The task: find, among 13 crystals that contain aluminium, a crystal whose band gap comes within 0.1 eV of 0.9 eV. VASP computes one candidate after the other with PBE. Earlier calculations already give the mean nearest-neighbour distance of each candidate, listed below.

<table>
<tr><th>candidate</th><th>structure</th><th>mean nearest-neighbour distance (Å)</th></tr>
<tr><td>Al4In4Sb3AsP4</td><td>R3m</td><td>2.49</td></tr>
<tr><td>Al12SbAs2P9</td><td>Cm</td><td>2.40</td></tr>
<tr><td>ScAl2</td><td>cubic Laves</td><td>2.84</td></tr>
<tr><td>La3Al2FeO9</td><td>P4/mmm</td><td>2.06</td></tr>
<tr><td>Na2ZrAlBO6</td><td>R3m</td><td>1.78</td></tr>
<tr><td>HfNbAl4C6</td><td>C2/m</td><td>2.15</td></tr>
<tr><td>TaMnAlRh</td><td>F-43m</td><td>2.64</td></tr>
<tr><td>Sc5Al3N8</td><td>Pm</td><td>2.14</td></tr>
<tr><td>AlInSe3</td><td>R3c</td><td>2.59</td></tr>
<tr><td>Al5GaIn2N8</td><td>P3m1</td><td>1.93</td></tr>
<tr><td>AlIn2AsN4</td><td>Pm</td><td>1.96</td></tr>
<tr><td>CaAlCuAs2</td><td>Pmmm</td><td>2.65</td></tr>
<tr><td>Al4SbAs2P</td><td>P3m1</td><td>2.48</td></tr>
</table>

Among crystals that contain aluminium, a larger mean nearest-neighbour distance mostly goes with a smaller band gap, according to earlier results. The search uses this to pick its next candidate.

First up is TaMnAlRh, yielding 0.2 eV. The result falls short. The next candidate, Al12SbAs2P9, has a smaller mean nearest-neighbour distance of 2.40 Å and yields 1.0 eV. With that, the search finds its crystal and ends.